The biaxial strain in its plane at which W2Se3S (single layer) attains a band gap of 1.54 eV, within 0.01 eV, is sought through calculations with PBE in VASP. The computed data cover only the settings 0, +0.5, +1 and +2 %.

The search starts at 0 %, with 1.59 eV. The next run uses +1 % and gives 1.48 eV. It lies on the only remaining side, because the first run, at an extreme setting, was too high.

A linear estimate places the target at about +0.45 %. The run at the nearest setting, +0.5 %, yields 1.54 eV. As this lies within the tolerance, no further runs are needed. The search took three runs.

All runs are summarized below in the order in which they were carried out.

```
strain (%),band gap (eV)
0,1.59
1,1.48
0.5,1.54
```